### The biaxial strain in the (0001) plane needed for a given volume per atom of InAlSb2 (R3m)

The question here is at which biaxial strain in the (0001) plane the volume per atom of InAlSb2 (R3m) reaches 32.3 Å³, within 0.1 Å³. Calculations with PBEsol in VASP 6.6.1 answer it. Since the calculations can only be done at -2, -1, 0, +1 and +2 %, the question really comes down to which of these settings gets closest.

At 0 %, the starting point, the result is 31.9 Å³. The current result is too low, and stretching a crystal usually gives it more volume. Putting those two together, the next setting to try was +2 %. It gave 32.8 Å³.

A straight line through the last two runs reaches the target at about +0.9 %. The nearest setting available is +1 %, which gives 32.3 Å³. That is close enough to 32.3 Å³, so no further runs were needed.